This entry searches for the biaxial strain in the (0001) plane at which the mean nearest-neighbour distance of Al2Ge2Te5 (P-3m1) is 2.8715 Å, allowing 0.0020 Å. rev-vdW-DF2 calculations in VASP supply the values. The calculations can be set up at -2.4, -1.2, 0, +1.2 and +2.4 %, and at no other settings.

I start at 0 %, which gives 2.8590 Å. So far the result is too low. It is known that stretching a crystal usually moves its atoms apart. That points to +1.2 % as the next setting, and it gives 2.8713 Å. This lies within the tolerance of the target, so the search ends here.